Goal: among 14 crystals of three elements, find one whose transverse speed of sound is 5.11 km/s, allowing 0.20 km/s either way. We run PET-MAD-S 1.6 in UPET 0.3.1 for one candidate at a time.

From previous calculations, we already know the mean nearest-neighbour distance of every candidate. They are listed below.

| candidate | mean nearest-neighbour distance (Å) |
|---|---|
| AlGa4Sb5 (I-4m2) | 2.66 |
| V2GaC (R-3m) | 2.19 |
| Zr3InN4 (Pm-3m) | 2.31 |
| Al2PN (Cm) | 2.03 |
| VWN (P4/nmm) | 2.12 |
| Ta4CN (P31m) | 2.16 |
| ZnGeN2 (R-3m) | 2.08 |
| Cd2Bi2O7 (C2/m) | 2.05 |
| Ru2SiGe (R-3m) | 2.52 |
| Ag6SnBi (Pmm2) | 2.95 |
| NaBO2 (I-42d) | 1.68 |
| ZrHf4C5 (Immm) | 2.32 |
| In2SbP (Cm) | 2.63 |
| Cd2Hg5Se7 (R3m) | 2.67 |

Among crystals of three elements, a larger mean nearest-neighbour distance has mostly gone together with a lower transverse speed of sound in earlier results, which helps guide the choice here. The first candidate is AlGa4Sb5, and its transverse speed of sound comes out as 2.29 km/s. Since that falls short, we go for a smaller mean nearest-neighbour distance. Al2PN, with a mean nearest-neighbour distance of 2.03 Å, gives 5.14 km/s. This is close enough to the target of 5.11 km/s, so the search ends with this crystal after two runs.